**Screening of crystals that contain indium by formation energy**

This section looks for a formation energy of −1.282 eV/atom, to within 0.060 eV/atom, among 12 crystals that contain indium. The formation energy of each candidate is computed separately with PBEsol in Quantum ESPRESSO 7.5.

The following table lists the mean atomic mass of each candidate, which is already available.

| candidate | mean atomic mass (u) |
|---|---|
| AlGa2In2As4P (Cm) | 72.67 |
| InBSb2 (P3m1) | 92.29 |
| Sc2AlInN4 (Pmm2) | 35.97 |
| Ga3InN4 (P-43m) | 47.50 |
| YSc3In2N6 (Amm2) | 44.79 |
| InAuSe2 (P3m1) | 117.43 |
| GaInS3 (R3c) | 56.14 |
| GaIn3Sb3N (Amm2) | 99.18 |
| In2MoGeS8 (I-4m2) | 54.56 |
| ScInS2 (R3m) | 55.97 |
| Y2Sc2InN5 (Cm) | 45.26 |
| InCu2Ag (P-3m1) | 87.45 |

Among crystals that contain indium, a higher mean atomic mass has mostly gone with a higher formation energy in earlier results, and the search uses this as a guide.

Starting with AlGa2In2As4P, the result is −0.286 eV/atom. Above the target, the search moves to a lower mean atomic mass and takes YSc3In2N6 (44.79 u). This gives −1.252 eV/atom. With a result inside the tolerance, this is the crystal sought, found after two runs.